Using PBEsol in Quantum ESPRESSO, we look for the pressure at which KLaSn2O6 (P4/mmm) reaches a lattice parameter a of 4.0224 Å, allowing 0.0040 Å either way. Only a fixed set of settings is available for runs, namely 0, 2.5, 5, 7.5 and 10 GPa.

The first run, at 10 GPa, gives 3.9696 Å. We know that pressure usually shortens the lattice parameters. With the current value too low, that points toward 7.5 GPa, which comes out at 3.9868 Å.

From a straight line through the last two points, the target should be at roughly 2.3 GPa. At 2.5 GPa, the nearest setting, we get 4.0249 Å. The target of 4.0224 Å is met within the tolerance, and the search ends here.